The strain along [11-20] under uniaxial stress required for a chosen density in Li2NbSbO6 (R-3)

Target: a density of 5.003 g/cm³ for Li2NbSbO6 (R-3), give or take 0.005 g/cm³. The setting to find is the strain along [11-20] under uniaxial stress. Calculations are done with PET-OMat-S in UPET. The available settings are -2, -1, 0, +1 and +2 %. There are no runs at any other setting.

We start at +1 %. That gives 4.919 g/cm³.

The value so far is too low. Since stretching a crystal usually lowers its density, the next setting to try is -1 %, on the side that this points to. It gives 4.973 g/cm³.

A straight line through the last two runs reaches the target at about -2.1 %. The nearest available setting is -2 %, which gives 5.000 g/cm³.

That is close enough to 5.003 g/cm³, within the tolerance, so the search ends after three runs.

The table lists every run described above, in the order in which they were made.

| strain (%) | density (g/cm³) |
|---|---|
| 1 | 4.919 |
| -1 | 4.973 |
| -2 | 5.000 |